The question here is at which biaxial strain in the (001) plane the mean nearest-neighbour distance of Ga3AlN4 (Pm) reaches 1.913 Å, within 0.001 Å. We answer it with PBEsol calculations in VASP. The set of settings that can be run is fixed to -2.25, -1.5, -0.75 and 0 %.

Our first setting is 0 %, which gives 1.918 Å.

We know that stretching a crystal usually moves its atoms apart. With the current value too high, the workflow steps to −0.75 % and obtains 1.913 Å. Since the value is within the tolerance, the workflow stops at this point.